For AlCo (CsCl type), the pressure is sought at which the lattice parameter a comes to 2.8091 Å, with a tolerance of 0.0030 Å. Each run is a PW91 calculation in SIESTA. Calculations are available only at 0, 5, 10 and 15 GPa.

The search starts at 0 GPa, where the result is 2.8581 Å. It is known that pressure usually shortens the lattice parameters. Given a result that is too high, the search continued with 5 GPa, which gave 2.8315 Å.

From a linear estimate through the last two points, the target lies at about 9.2 GPa. The next run therefore uses 10 GPa and gives 2.8091 Å. This satisfies the tolerance around the target 2.8091 Å, and the search concludes after three runs.